Calculations with revTPSS in VASP are used to identify which of 11 crystals of space group P-6m2 reaches a minimum direct gap of 1.45 eV, within 0.08 eV, by taking the candidates one at a time. It should be kept in mind that the geometries come from a prior relaxation with r2SCAN. We already have the mean atomic mass for all candidates, and it is listed below.

```
candidate  mean atomic mass (u)
Lu2BeP2S                     75
Mg4Se3S                      46
RbCa4AsO3                    41
NaCa4AsO3                    34
Y2BeP2S                      47
Mg4As2Se                     47
KCa4AsO3                     36
CsCa4AsO3                    46
LuSc2AlO6                    39
Sc2AlInO6                    33
Ca4As2Se                     56
```

The choice of candidates is guided by what earlier results show for crystals of space group P-6m2, namely that those with a higher mean atomic mass mostly have a smaller minimum direct gap. For the first candidate, LuSc2AlO6, the minimum direct gap is found to be 3.73 eV. Being above the target, the result points toward a higher mean atomic mass, so we calculate Ca4As2Se (56 u) and find 0.39 eV. Because the last value is too low, the next candidate should have a lower mean atomic mass. RbCa4AsO3, at 41 u, is chosen and yields 1.84 eV. That result is too high, so a crystal with a higher mean atomic mass comes next: Mg4Se3S, whose mean atomic mass is 46 u. It gives 2.53 eV. With Mg4Se3S, the value moved away from the target rather than toward it. This shows that the mean atomic mass is not the only factor, and the search goes on. Because the last value is too high, the next candidate should have a higher mean atomic mass. Y2BeP2S, at 47 u, is chosen and yields 1.43 eV. Because this result meets the target of 1.45 eV within the tolerance, this crystal is the one the search was after.